Which of the crystals that contain tellurium has the band gap we want?

Calculations with PBEsol0 in VASP are made one candidate at a time, to find which of 11 crystals that contain tellurium has a band gap of 2.902 eV, within 0.060 eV. Before these calculations, the crystal structures had been relaxed with PBE. Already on hand for all candidates is the mean atomic mass, given below.

| candidate | structure | mean atomic mass (u) |
|---|---|---|
| Mg2TeS | P3m1 | 52.07 |
| BeTe2 | Pa-3 | 88.07 |
| HgCdTe2 | F-43m | 142.05 |
| HgCdTe2 | R3m | 142.05 |
| MgTe2 | Pa-3 | 93.17 |
| In8Te6SeS | Cmm2 | 112.20 |
| HgCdTe2 | Ima2 | 142.05 |
| HgCdTe2 | P-4m2 | 142.05 |
| ZnIn2Te4 | I-4 | 115.06 |
| In2CdTe4 | I-4 | 121.78 |
| Cd4TeSe3 | P-43m | 101.77 |

For crystals that contain tellurium, earlier calculations suggest that the band gap is mostly smaller when the mean atomic mass is higher. The choice of candidates follows that trend.

A calculation for In8Te6SeS opens the search and yields 1.061 eV. To bring the value up, a crystal with a lower mean atomic mass is chosen: Mg2TeS, at 52.07 u. It gives 2.916 eV. This crystal fits, and the search ends here.